**Search over biaxial strain in its plane for a set band gap of PtSnSe2S2 (single layer)**

The question is which biaxial strain in its plane brings the band gap of PtSnSe2S2 (single layer) to 0.848 eV, within 0.010 eV. Calculations with PBE in GPAW answer it. Before these calculations, each structure was relaxed with PBEsol. Runs are possible only at 0, +1.5, +3 and +4.5 %.

The first run, at 0 %, gives 0.755 eV. The first setting lay at the edge of the range. The resulting value was too low. The search could only continue in one direction. It continued with +3 %. The value there is 0.932 eV. A straight line through the last two results points to roughly +1.6 %. The next run uses +1.5 %, the nearest setting. It yields 0.850 eV. This is close enough to 0.848 eV. The search is complete.